## The biaxial strain in the (0001) plane at which Hf2TiC3 (P-3m1) reaches the wanted strain normal to the plane

Our aim was to tune the biaxial strain in the (0001) plane until the strain normal to the plane of Hf2TiC3 (P-3m1) came within 0.080 % of 0.851 %. All runs were done in VASP 6.6.1 with PBE. The calculations could be done at -1.5, -0.75, +0.75 and +1.5 % only.

The first run, at +1.5 %, gives −0.823 %. Our current value is too low. From physics we expect that a crystal that is stretched in a plane usually gets thinner across it. Following that, we chose −0.75 %, and it gave 0.408 %. Drawing a straight line through the last two results puts the target near −1.56 %, so we ran the closest available setting, −1.5 %, and got 0.820 %. This is close enough to 0.851 %, and we are done after three runs.